The strain along [111] under uniaxial stress at which SrO (rock salt) reaches the wanted volume per atom

We looked for the strain along [111] under uniaxial stress that brings the volume per atom of SrO (rock salt) to 17.387 Å³, with a tolerance of 0.010 Å³, using rev-vdW-DF2 in CP2K 2026.2. Only the settings -2.4, -1.6, -0.8 and 0 % were possible for the runs.

We started at -0.8 % and got 17.457 Å³.

So far the value is too high. We know that stretching a crystal usually gives it more volume, so the next step was -1.6 %, which gave 17.387 Å³. That lies within the tolerance of the target, so no more runs are needed.